Among 11 crystals that contain selenium, the aim is to find a crystal with a minimum direct gap of 1.40 eV, within 0.10 eV. Each candidate is calculated in turn, using r2SCAN in VASP.

The table below lists the formation energy of each candidate, as known from earlier calculations.

```
candidate           formation energy (eV/atom)
CdCu2SiSe4 (I-42m)                     −0.4757
CuSbTeSe (R3m)                         −0.0994
Pb4TeSe2S (C2/m)                       −0.6180
Ge5TeSe4 (C2/m)                        −0.1019
Mg3Zn2Se2S3 (Cm)                       −1.3012
Mg5HgSe2S4 (P3m1)                      −1.3522
Zn4PbTe4Se (R3m)                       −0.5150
MgZnCd2Se4 (R3m)                       −0.9362
Mg3Zn3Te5Se (P3m1)                     −0.8149
Zn5SeS4 (I-4m2)                        −0.9499
Mg4Se3S (P3m1)                         −1.5149
```

In earlier results for crystals that contain selenium, crystals whose formation energy is higher mostly have a minimum direct gap that is smaller, which serves as a guide for the selection.

Starting the search, Zn4PbTe4Se is calculated first and gives 1.02 eV. The result falls short of the target, so the search moves to Pb4TeSe2S, whose formation energy of −0.6180 eV/atom is lower. It gives 0.79 eV. Here the rule of thumb fails: Pb4TeSe2S moves the result away from the target, showing that the formation energy alone does not determine it. The workflow continues with another candidate. With the last result too low, MgZnCd2Se4 is chosen next for its lower formation energy of −0.9362 eV/atom. Its calculation gives 1.47 eV. Since the result lies within the tolerance around the target of 1.40 eV, this crystal is the one sought, and the search is complete.